Calculations with r2SCAN, performed in VASP, are used to determine the pressure at which the volume per atom of AgInTe2 (I-42d) equals 32.081 Å³ to within 0.100 Å³. Calculations are available only at the following settings: 0, 1, 2, 3 and 4 GPa.

At 0 GPa, the initial calculation yields 34.059 Å³. So far the value is too high. It is known that pressure lowers the volume per atom. The search therefore moves to 2 GPa, and the result is 32.624 Å³. The last two results, joined by a straight line, point to about 2.8 GPa. Calculation at the nearest available setting, 3 GPa, returns 32.026 Å³. This agrees with the target of 32.081 Å³ within the tolerance, and the search ends after three runs.